I searched 12 films that contain tantalum for a net spin moment per atom of 0.315 μB, allowing 0.030 μB. The calculations were made with PBEsol in VASP, one candidate after another. From earlier calculations, the mean nearest-neighbour distance of every candidate is already known. The values are as follows.

```
candidate        crystal structure                     film  mean nearest-neighbour distance (Å)
HfTa2V2Si4(001)                  –   13 Å, V at the surface                               2.5844
Ta5Co9Ag6(0001)                  –  10 Å, Ag at the surface                               2.4489
TiTaCoRu(110)                 P4mm                    4.3 Å                               2.4350
TaNi2Si3(111)                    –  12 Å, Ta at the surface                               2.3305
TaVO4(100)                   I-4m2                    7.7 Å                               1.9120
ErTaO4(100)                  I-4m2                    8.0 Å                               1.9650
TaFeO4(001)                 P2_1/c                   10.2 Å                               1.9124
Ta3Mo2N5(10-10)                  –   8 Å, Mo at the surface                               2.0549
TiTaSiGe(11-20)                  –   7 Å, Ge at the surface                               2.4988
Ta3V2N5(10-10)                   –    8 Å, V at the surface                               2.0287
TaVN(100)                   P4/nmm                    6.1 Å                               2.0351
TaCo3(0001)                   R-3m                    4.1 Å                               2.4166
```

The search was guided by a trend seen in earlier results for films that contain tantalum, namely that a larger mean nearest-neighbour distance mostly comes with a smaller net spin moment per atom.

I began with TaVN(100), whose net spin moment per atom came out as 0.113 μB.

The result being too low, the next candidate was TaVO4(100), which has a smaller mean nearest-neighbour distance (1.9120 Å). It gave 0.333 μB.

The search can stop here, as this crystal matches the target value, 0.315 μB.